Identification of a crystal of prescribed density among crystals of space group P4mm

The task is to find, among 8 crystals of space group P4mm, one whose density equals 9.8 g/cm³ within 0.2 g/cm³. Each candidate is calculated in turn with SevenNet 0.13.0 at the SevenNet-l3i5 level.

The candidates are listed below together with their known mean atomic mass.

```
candidate	mean atomic mass (u)
TiAlPtRu	92.7
Ga4NiCu4Ir	78.4
CoAu2Sn	142.9
CsNbO3	54.8
Hf5Nb3C8	79.2
Co3Cu3Pt2	94.7
Co3Ni3Pt2	92.9
Mg2ZnHgO4	47.3
```

Earlier results for crystals of space group P4mm show that a higher mean atomic mass mostly goes with a higher density. This is used to guide the choice of candidates.

The first candidate is Co3Ni3Pt2, and its density comes out as 12.8 g/cm³. Too high a value calls for a lower mean atomic mass, and CsNbO3, with 54.8 u, is calculated next, yielding 4.8 g/cm³. A straight line through the last two results puts the target at a mean atomic mass of about 78.6 u. Of the candidates left, Ga4NiCu4Ir comes nearest, at 78.4 u. It gives 9.8 g/cm³. This crystal is accordingly taken as the one that was looked for, and no further crystals are examined.